Tuning the density of states near the Fermi level of InB3P4 (P-4m2) by share of P replaced by Se

At which share of P replaced by Se does the density of states near the Fermi level of InB3P4 (P-4m2) come to 0.058 states/eV per atom, within 0.010 states/eV per atom? Calculations with r2SCAN, run in VASP, are used to settle this. No runs can be made between the listed settings, which are 0, 6.25, 12.5 and 25 %.

Starting at 6.25 %, the workflow obtains 0.139 states/eV per atom. As the result is too high and the direction of change is not yet known, the workflow tries 0 % next and obtains 0.064 states/eV per atom. Since the result falls inside the tolerance, the search is complete after two runs.